Search over biaxial strain in the (001) plane for the volume per atom of SiO2 (rutile)

Which biaxial strain in the (001) plane brings the volume per atom of SiO2 (rutile) to 7.981 Å³, within 0.020 Å³? PBE calculations in SIESTA are made at several settings to find out. Runs are available only at -3, -2, -1 and 0 %.

Starting at 0 % gives a value of 8.110 Å³. It is known that stretching a crystal usually gives it more volume. The value so far being too high, -1 % was chosen next and gave 7.989 Å³. This lies within the tolerance of the target, so the search ends.